Crystals that contain boron: which one has the wanted mean nearest-neighbour distance

This search covers 12 crystals that contain boron. The goal is a mean nearest-neighbour distance of 1.825 Å, within 0.020 Å. Each candidate is calculated in turn with PBE in VASP 6.6.1. Below is the mean atomic mass of each candidate, known before the search.

| candidate | mean atomic mass (u) |
|---|---|
| B5SbN6 (P3m1) | 21.65 |
| MnMoB8 (P2/m) | 23.74 |
| Y2ScBN4 (Pmm2) | 36.20 |
| Re3B (Cmcm) | 142.36 |
| ZrTi3B8 (P6/mmm) | 26.78 |
| Al5BN6 (P1) | 19.15 |
| AlB3As2N2 (Imm2) | 29.66 |
| Ga3BP4 (P-43m) | 42.98 |
| B4Sb2AsP (Pm) | 49.08 |
| ZrHfPt6B (P4mm) | 161.22 |
| Al3BAs4 (P-4m2) | 48.93 |
| AlGa2B3P6 (Cm) | 32.06 |

For crystals that contain boron, earlier data link mean atomic mass and mean nearest-neighbour distance. A higher mean atomic mass mostly comes with a larger mean nearest-neighbour distance. The search follows this link.

The first crystal tried is ZrHfPt6B, with a mean nearest-neighbour distance of 2.494 Å. The value exceeds the target. The search moves to a lower mean atomic mass. Ga3BP4 has 42.98 u and gives 2.175 Å. The last result is too high. A lower mean atomic mass should help, so Al5BN6 (19.15 u) is calculated. It gives 1.745 Å. A straight line through the last two results puts the target at a mean atomic mass of about 23.58 u. Of the crystals left, MnMoB8 comes nearest, with 23.74 u. It gives 1.826 Å. This crystal is the one that was searched for.